# Finding the pressure at which ScS (rock salt) reached a chosen transverse speed of sound

For ScS (rock salt), the pressure was varied to bring the transverse speed of sound to 4.095 km/s, within 0.010 km/s. Each run was a PET-OMAD-S calculation in UPET. Runs were possible only at the settings 0, 2.5, 5 and 7.5 GPa, so the calculations were limited to these values.

At 0 GPa, the first calculation gave 3.941 km/s. The value from the first run was too low, and that run had been made at one end of the range of settings. This left only settings on one side, and of these 2.5 GPa was run next, giving 3.991 km/s. A linear estimate based on the last two runs gave about 7.7 GPa. The run at the nearest available setting, 7.5 GPa, gave 4.127 km/s. Because the target lay between the values at 2.5 GPa and 7.5 GPa, the next run was placed at 5 GPa, in between, and it gave 4.064 km/s. No setting met the tolerance. Neighbouring settings 5 GPa and 7.5 GPa gave results on either side of 4.095 km/s, yet both were too far from it. Of the two, 5 GPa came closest with 4.064 km/s. Interpolating linearly between them gave an estimate of about 6.2 GPa.